Using PBEsol in VASP, I calculated the density for one candidate at a time, to find which of 13 crystals of two elements reaches 4.46 g/cm³ within 0.30 g/cm³. The mean atomic mass is already known for every candidate and is listed below:

| candidate | structure | mean atomic mass (u) |
|---|---|---|
| CoF3 | ReO3 type | 28.98 |
| RhIr | Pmmn | 147.56 |
| LiZr | CsCl type | 49.08 |
| Li3Ge | Fm-3m | 23.36 |
| SrSn3 | Cu3Au type | 110.94 |
| TiGa2 | P6/mmm | 62.44 |
| Pb2Bi | P6_3/mmc | 207.79 |
| AgRu3 | Cu3Au type | 102.77 |
| Zr5Hf | P6/mmm | 105.77 |
| Ni3Cu | Cu3Au type | 59.91 |
| Al5Ni2 | C2/m | 36.04 |
| Al3Cu2 | I4/mmm | 41.61 |
| Ru3Mo | Imm2 | 99.79 |

To choose the next candidate, I relied on earlier results for crystals of two elements: those with a higher mean atomic mass mostly show a higher density.

1. For Pb2Bi, the first candidate, the result was 11.33 g/cm³.
2. To bring the value down, the next crystal needed a lower mean atomic mass. I took SrSn3, with 110.94 u, and the result was 6.73 g/cm³.
3. The last two results, taken on a straight line, point to a mean atomic mass of about 63.15 u. With 62.44 u, TiGa2 comes nearest of the remaining candidates, and its result was 6.79 g/cm³.
4. The value for TiGa2 departed from the target rather than approaching it. The mean atomic mass therefore cannot be all that matters, but the search continued. As the value was too high, I moved to Al5Ni2, whose mean atomic mass of 36.04 u is lower. It gave 4.34 g/cm³.

This is the crystal I was looking for, so the search ends here.